# A survey of crystals of two elements for a chosen elastic constant C12

Which of 12 crystals of two elements has an elastic constant C12 of 44.0 GPa, within 5.0 GPa? The elastic constant C12 is determined for one candidate at a time with Quantum ESPRESSO using PBE. For each of the candidates, the volume per atom has already been calculated in earlier work, and these values are collected in the table below.

```
candidate           volume per atom (Å³)
NbC (WC type)                       11.6
CrSi2 (P6_422)                      11.9
CdS (wurtzite)                      26.2
ZnO (zinc blende)                   12.3
RbH (rock salt)                     27.7
LaTl3 (Cu3Au type)                  29.4
SiO2 (Fd-3m)                        17.3
Mg4N (Pm-3m)                        17.2
NbN (WC type)                       10.9
AuSn3 (Cu3Au type)                  25.0
TiH2 (I4/mmm)                        7.2
BaF2 (fluorite)                     20.6
```

The choice of candidates was guided by earlier results for crystals of two elements, in which a larger volume per atom is mostly accompanied by a lower elastic constant C12. CrSi2 is taken as the first candidate and yields 65.6 GPa. As the result exceeds the target, the search turns to a crystal with a larger volume per atom, namely ZnO (12.3 Å³), and obtains 117.5 GPa. Contrary to the guiding rule, the result for ZnO lies further from the target, so factors other than the volume per atom also play a part. Because the last value is too high, AuSn3 is chosen next for its larger volume per atom of 25.0 Å³, yielding 58.6 GPa. Joining the last two results by a straight line suggests a volume per atom near 28.1 Å³. The nearest remaining candidate is RbH, with 27.7 Å³, for which the result is 5.0 GPa. The linear estimate points to a volume per atom of about 25.7 Å³, and among the crystals still available CdS, at 26.2 Å³, lies closest. It gives 44.1 GPa. This crystal is therefore the one that was sought, and the search ended there.